**Band gap across crystals that contain aluminium: searching for a target value**

The question is which of 10 crystals that contain aluminium has a band gap of 1.127 eV, within 0.100 eV. The band gap is calculated with LDA in CP2K, one candidate at a time. Before these calculations, the structures had been relaxed with a different method, PBEsol. The table below gives the known mean atomic mass of each candidate.

```
candidate,mean atomic mass (u)
AlAsO4 (I-4),27.7
AlFe6Ge2 (P-62m),56.4
AlFe3 (Cu3Au type),48.6
Sc3Al2N5 (C2/m),25.9
Sc2Al4GaBN8 (I-4m2),24.4
AlFeCo2 (Cmcm),50.2
AlGaInN3 (P3m1),42.3
Al3GaB2P6 (P31m),29.8
Zn2AlGa2InO8 (Pm),38.6
ScAlGaN3 (I4mm),30.6
```

For crystals that contain aluminium, previous results suggest that the mean atomic mass and the band gap tend to move in opposite directions. So a candidate with a higher mean atomic mass is likely to have a smaller band gap.

I started with AlFeCo2, which gives 0.000 eV. That is too low, so the next candidate should have a lower mean atomic mass: AlGaInN3, with 42.3 u. It gives 1.159 eV. So this crystal is the one, found after two runs.